## Finding the biaxial strain in the (100) plane at which SiGeO4 (Cmmm) reaches a target density

The question here is at which biaxial strain in the (100) plane the density of SiGeO4 (Cmmm) reaches 5.33 g/cm³, within 0.01 g/cm³. Calculations with PET-OMAD-S in UPET are used to answer it. Only the settings -1, -0.5, 0, +0.5 and +1 % were available for the runs.

At 0 %, the first run yields 5.29 g/cm³.

It is known that stretching a crystal usually lowers its density. With the present value too low, the next run therefore uses -1 %, which yields 5.38 g/cm³.

Linear estimation from the last two runs gives about -0.44 %. Of the available settings, -0.5 % lies nearest, and it yields 5.33 g/cm³.

With this value inside the tolerance, the search is complete after three runs.